We have 11 crystals of three elements and want one with an effective hole mass of 0.79 mₑ, allowing 0.03 mₑ. Calculations with PBE+D3 in Quantum ESPRESSO 7.5 are made for one candidate at a time. The crystal structures used here had been relaxed beforehand with PBE+D3(BJ).

Below is the minimum direct gap of each candidate, taken from earlier calculations.

```
candidate  structure  minimum direct gap (eV)
Al2SeS         P-6m2                      2.4
ZnSiN2           R3m                      0.7
GaInSe2          R3m                      0.3
Al4Se3S         P3m1                      2.2
In4Se3S         P3m1                      0.4
GaInSe2       P6_3mc                      0.4
B2PN            Cmm2                      0.9
MgZnCl4         P2/m                      4.5
Mg2IBr3         P3m1                      3.0
GaInS2        P6_3mc                      1.0
In2SeS         P-3m1                      0.6
```

Earlier results for crystals of three elements show that those with a larger minimum direct gap mostly have a larger effective hole mass. We use this to guide the choice.

We begin with In2SeS, for which the calculation gives 0.19 mₑ. This is too low, so we turn to a crystal with a larger minimum direct gap: Mg2IBr3, whose minimum direct gap is 3.0 eV. It gives 0.58 mₑ. The last two results, joined by a straight line, reach the target at a minimum direct gap of roughly 4.3 eV. MgZnCl4, with 4.5 eV, is the nearest candidate left, and its result is 1.40 mₑ. After three runs, the search ends without a match. Taken together, the results so far and the rule that guided the search place the wanted crystal at a minimum direct gap between 3.0 eV and 4.5 eV, yet none of the untried candidates falls in that range. The closest result was that of Mg2IBr3, at 0.58 mₑ.